We look for the share of Al replaced by Sc at which AlN (wurtzite) has a band gap of 0.3 eV, within 0.1 eV, and run LDA calculations in CP2K 2026.2 to find it. A prior relaxation with PBEsol provides the crystal structures for these calculations. A run is possible at 0, 33.3, 50, 83.3 and 100 %, and at no setting in between or beyond.

At 50 %, the first calculation yields 1.6 eV. The result exceeds the target. To learn which way to move, we add a run at 83.3 % and get 0.6 eV.

A linear estimate from the last two runs puts the target near 93 %. We run at 100 %, the closest setting available, and obtain 0.3 eV. That matches the target of 0.3 eV within the tolerance, and the search ends after three runs.